The question is which biaxial strain in the (001) plane brings the volume per atom of Si2N2O (Cmc2_1) to 12.19 Å³, within 0.03 Å³. Calculations with PBE+D3(BJ) in SIESTA answer it. The set of possible settings is limited to 0, +1, +2 and +3 %.

Starting at 0 % yields 11.73 Å³. So far the result is too low. Since stretching a crystal usually gives it more volume, the next setting is +2 %. It gave 12.18 Å³. The result lies within the tolerance. No further runs are needed.